The target is a mean nearest-neighbour distance of 2.8022 Å for Al (fcc), within 0.0010 Å. I varied the thickness of a film with (110) faces and calculated each setting with EAM in LAMMPS. The runs are limited to 5.7, 8.5, 11.4 and 14.2 Å.

At 14.2 Å, the first result is 2.8226 Å. My first run sat at the very end of the available settings. Its value came out too high. So the search can only move in one direction. I ran 11.4 Å next. The result is 2.8194 Å. That step went the right way but not far enough. So I went further, to 5.7 Å. It gives 2.8026 Å. That is within the tolerance, so the search stops here.